**Locating the biaxial strain in the (0001) plane at which La2LuYO6 (P3m1) reaches a set mean nearest-neighbour distance**

The question for La2LuYO6 (P3m1) is which biaxial strain in the (0001) plane gives a mean nearest-neighbour distance of 2.310 Å within 0.001 Å. Runs with MACE-MPA-0 in MACE settle it. The available runs cover -2.25, -1.5, -0.75 and 0 % and no other settings.

At -2.25 %, the first result is 2.297 Å. Setting -1.5 % is tried next and gives 2.301 Å. The choice follows from the last result being too low, since stretching a crystal usually moves its atoms apart. From the last two runs, a linear estimate gives +0.19 %. At 0 %, the closest available setting, the result is 2.310 Å. This is within the tolerance, so the search stops here.

The runs from this report are summarised below in the order they were made.

```
strain (%)  mean nearest-neighbour distance (Å)
-2.25                                     2.297
-1.5                                      2.301
0                                         2.310
```